**Crystals that contain nitrogen: a search by Young's modulus**

In this exercise I search 11 crystals that contain nitrogen for a Young's modulus of 160.51 GPa, within 7.00 GPa, calculating one candidate at a time with SevenNet-l3i5 in SevenNet 0.13.0. For each candidate, the formation energy is known from earlier work, and I collect the values in the following table.

| candidate | formation energy (eV/atom) |
|---|---|
| Sc2AlGaInN5 (C2/m) | -0.9119 |
| Hf2SiGe3N8 (Cm) | -0.5658 |
| YSc2N3 (P-3m1) | -1.8328 |
| ZrHfN2 (C2) | -1.7620 |
| GaIn3As2N2 (R3m) | 0.0744 |
| Hf2Cr3CN4 (R-3m) | -0.8145 |
| YSc2In2N5 (P1) | -0.9932 |
| Ti3AlN2 (P6_3/mmc) | -1.4301 |
| Y2ScAlN4 (I4/mmm) | -1.3865 |
| Ta2MoN3 (P-6m2) | -0.8457 |
| Zr3Ge3N8 (C2) | -0.6577 |

In earlier results for crystals that contain nitrogen, the formation energy and the Young's modulus mostly move in opposite directions: a higher formation energy usually means a lower Young's modulus. I let this guide the search.

For YSc2N3, the first candidate, I get a Young's modulus of 296.03 GPa. Too high. The next candidate should have a higher formation energy, so I pick Sc2AlGaInN5 (-0.9119 eV/atom), which gives 223.68 GPa. A straight line through the last two results puts the target at a formation energy of about -0.1078 eV/atom. Of the candidates left, GaIn3As2N2 comes nearest (0.0744 eV/atom), and it gives 58.13 GPa. The last two results, joined by a straight line, point to a formation energy of about -0.5356 eV/atom. I pick Hf2SiGe3N8, the nearest remaining candidate with -0.5658 eV/atom, which gives 187.69 GPa. At this point I have to report that the search found nothing. From the rule I followed and the results collected, the formation energy of the wanted crystal should lie between -0.5658 eV/atom and 0.0744 eV/atom. No candidate still on my list has a formation energy in that range. For comparison, the closest result was Hf2SiGe3N8's, 187.69 GPa.